Which biaxial strain in the (110) plane brings CaHg (CsCl type) to the desired mean nearest-neighbour distance

At which biaxial strain in the (110) plane does the mean nearest-neighbour distance of CaHg (CsCl type) reach 3.2113 Å, within 0.0010 Å? To answer this I ran calculations with PBEsol in the unnamed plane-wave code. Please keep in mind that the runs are restricted to 0, +1, +2 and +3 %.

I began at +1 %, which gave 3.2185 Å. Since the value was too high and the direction was not yet known, I made a second run at +2 %, obtaining 3.2136 Å. This was a step in the right direction but not a sufficient one, so I went on to +3 %. It gave 3.2084 Å. I was not able to find a setting that reaches the target. The results for +2 % and +3 %, which are adjacent among the available settings, bracket 3.2113 Å without either being within the tolerance. The closest result is that of +2 %, 3.2136 Å. On a straight line between the two, the target would be reached at about +2.4 %.